The question was which of 14 sheets that contain vanadium had a work function of 5.88 eV, within 0.05 eV. It was answered by PBE+D3(BJ) calculations in VASP, one candidate after another. Before the search, the mean nearest-neighbour distance of each candidate was already known from earlier calculations:

```
candidate                       form  mean nearest-neighbour distance (Å)
VCl3                        2 layers                                 2.37
VSnSe4                  single layer                                 2.55
TaVTe4                  single layer                                 2.73
VPt3Se8                 single layer                                 2.51
VInSe4                  single layer                                 2.50
VS2        parallel, S over a hollow                                 2.34
VSn2S6                  single layer                                 2.47
VMoS4                   single layer                                 2.36
ZrHfVTe6                single layer                                 2.80
VOF                         2 layers                                 1.96
VTeSe                       2 layers                                 2.55
VSnSe3S                 single layer                                 2.47
Hf2VSe6                 single layer                                 2.59
VSn2Se3S3                   2 layers                                 2.50
```

Earlier results for sheets that contain vanadium showed that those with a larger mean nearest-neighbour distance mostly had a smaller work function. This guided the choice of candidates.

The first calculation, for VS2, gave a work function of 5.94 eV.

The result was above the target, and the next candidate was chosen with a larger mean nearest-neighbour distance. This was VCl3 (2.37 Å), which gave 5.85 eV.

The search ended here, since this crystal was the one being looked for.